Target: a strain normal to the plane of 0.3 % ± 0.1 % for TiO2 (P4_2/mnm). Setting varied: biaxial strain in the (001) plane. Method: PBEsol in the unnamed plane-wave code. Runs are available only at -1, -0.5, +0.5 and +1 %.

At -1 %, the starting point, the result is 0.7 %. The last result is too high. Given that a crystal that is stretched in a plane usually gets thinner across it, the search continues with -0.5 %. The result there is 0.3 %. This is within the tolerance, and the search ends.